Here's a search for the biaxial strain in the (0001) plane at which GaP (R-3m) has a volume per atom of 21.6 Å³ (tolerance 0.1 Å³). All runs are PBE, done in CP2K 2026.2. For reference, the setup only allows runs at 0, +1.2, +2.4 and +3.6 %.

The first setting tried is 0 %, which gives 21.1 Å³.

The value so far is too low. Since stretching a crystal usually gives it more volume, the next setting to try is +2.4 %, which gave 22.0 Å³.

A straight line through the last two runs hits the target at about +1.3 %. The nearest setting available is +1.2 %, which gives 21.6 Å³.

That sits within the tolerance of the target, so no further runs are needed. Total: three runs.